We want to know the share of Hg replaced by Ag at which ScZrHg6 (P-6m2) has a formation energy of -0.0610 eV/atom, to within 0.0060 eV/atom. The runs below were done with r2SCAN in VASP. Results can be looked up for the settings 0, 16.7, 50, 83.3 and 100 %, but not for any intermediate setting.

We start at 16.7 %, which gives -0.1789 eV/atom.

This value is too low. With only one run we cannot tell in which direction to move, so we try 50 % next and get -0.1618 eV/atom.

We are closer but not yet there, so the next run goes further, to 83.3 %, and gives -0.0953 eV/atom.

The value moved toward the target, though not far enough. A run further on, at 100 %, gives -0.0569 eV/atom.

This is within the tolerance, so the search stops here.